A search over crystals that contain calcium for a given formation energy

Among 11 crystals that contain calcium, I looked for one with a formation energy of -2.88 eV/atom to within 0.10 eV/atom. The calculations were done with PBEsol in VASP 6.6.1, one candidate at a time.

From earlier calculations, the mean nearest-neighbour distance of each candidate is already known. Here they are:

| candidate | structure | mean nearest-neighbour distance (Å) |
|---|---|---|
| CaInAsO | P6_3mc | 2.2902 |
| BaCaY2Mg8 | P3m1 | 3.1980 |
| CaZrPI | R3m | 2.7521 |
| CaIF | P4/nmm | 2.6493 |
| CaMgAsBr | Pmm2 | 2.6720 |
| CaCu4Sb12 | Im-3 | 2.6994 |
| CaMgMn3O8 | Cm | 1.9122 |
| Ca2TiGeO6 | P4/mmm | 2.0325 |
| Sr2CaHg3 | P-3m1 | 3.2967 |
| SrCa2Te3 | P-3m1 | 3.1830 |
| RbCaI3 | Pnma | 3.2025 |

For crystals that contain calcium, earlier results suggest that the mean nearest-neighbour distance and the formation energy mostly rise together: a larger mean nearest-neighbour distance tends to mean a higher formation energy. I chose the candidates with this in mind.

First came RbCaI3. Its formation energy came out at -1.77 eV/atom. Too high, so the search moved to a smaller mean nearest-neighbour distance. The next candidate, CaIF with 2.6493 Å, gave -2.91 eV/atom. That matches the target of -2.88 eV/atom within the tolerance, so this is the crystal I was looking for. It took two runs to find it.